The aim is to find the pressure that brings the density of Tl3PBr6 (Fm-3m) to 5.30 g/cm³ within 0.02 g/cm³, using PET-OMat-S calculations performed in UPET. The available runs are restricted to the settings 0, 0.5, 1 and 1.5 GPa.

At 0 GPa, the first run yields 5.16 g/cm³. It is known that pressure raises the density. With the present value too low, the appropriate next setting is 1 GPa, and it gives 5.42 g/cm³. The last two results, joined by a straight line, reach the target at roughly 0.54 GPa. At 0.5 GPa, the nearest available setting, the result is 5.29 g/cm³. This lies within the tolerance, and the search is complete after three runs.